This search runs through 13 crystals of two elements one by one. It stops at a basal-plane product of resistivity and mean free path of 5.0 ×10⁻¹⁶ Ω m², within 0.4 ×10⁻¹⁶ Ω m². All calculations use PBEsol in VASP.

Earlier calculations supply the volume per atom for each candidate. The table below gives them.

| candidate | structure | volume per atom (Å³) |
|---|---|---|
| Zr3Ag | I4/mmm | 20.50 |
| Ti2W3 | I4/mmm | 15.82 |
| Zn3Pt | P-6m2 | 14.28 |
| CuIr | P4/mmm | 12.91 |
| RbSe2 | I4/mmm | 32.71 |
| TaAs2 | I4/mmm | 16.35 |
| AlRe2 | I4/mmm | 14.11 |
| CoRu | WC type | 11.85 |
| Nb3W | P4/mmm | 16.93 |
| NiRu | P4/mmm | 11.91 |
| TiAg | I4_1/amd | 16.58 |
| CoPd | P4/mmm | 12.67 |
| In3Pd2 | P-3m1 | 19.64 |

For crystals of two elements, volume per atom and basal-plane product of resistivity and mean free path tend to rise together. Earlier results show a larger volume per atom mostly paired with a larger basal-plane product of resistivity and mean free path. This steers the choice.

Candidate one is AlRe2. Result: 11.1 ×10⁻¹⁶ Ω m².

The result exceeds the target. So the search moves to a smaller volume per atom, picking CoRu (11.85 Å³). The result is 5.0 ×10⁻¹⁶ Ω m².

This is the crystal that was looked for. The search took two runs.